## Finding the share of S replaced by Te that gives Cd6SeS5 (Cm) the right Debye temperature

To settle which share of S replaced by Te yields a Debye temperature of 157.9 K for Cd6SeS5 (Cm), within 2.0 K, a series of PET-OMat-S calculations was run in UPET. Runs are available at 0, 20, 60, 80 and 100 % and at no other settings.

At 60 %, the opening run comes out at 173.7 K. That is too high, but a single run does not reveal which way to go, so a second run follows at 80 %. It gives 163.9 K. A straight line through the last two runs reaches the target at about 92 %. The nearest available setting is 100 %, which gives 158.2 K. This result is close enough to the target of 157.9 K, and the search stops.